## Search over biaxial strain in the (0001) plane for a target volume per atom in WO3 (P6/mmm)

For WO3 (P6/mmm), the goal is a volume per atom of 15.32 Å³ within 0.02 Å³, and the biaxial strain in the (0001) plane that gives it is sought through PET-OMAD-S calculations in UPET. The available settings were limited to 0, +0.5, +1 and +1.5 %.

With the setting at 0 %, the first result is 15.05 Å³.
With the value too low, the choice of the next setting follows from the fact that stretching a crystal usually gives it more volume. It is +0.5 %, with a result of 15.19 Å³.
From a linear estimate through the last two runs, the target lies near +0.96 %, so the next run is at +1 %, the closest setting available. It gives 15.33 Å³.
This is within the tolerance, and the search ends after three runs.